Which biaxial strain in the (0001) plane gives Zn2SiSnO6 (R3) a volume per atom of 10.46 Å³, to within 0.04 Å³? Calculations with MACE-MPA-0 in MACE are used to find out. Consider only -2.4, -1.2, 0, +1.2 and +2.4 %, since runs at any other setting are not possible here.

A first calculation at 0 % gives 10.64 Å³. The value so far is too high. Since stretching a crystal usually gives it more volume, the next setting is -1.2 %. It gives 10.46 Å³. This meets the target of 10.46 Å³ within the tolerance. The search ends after two runs.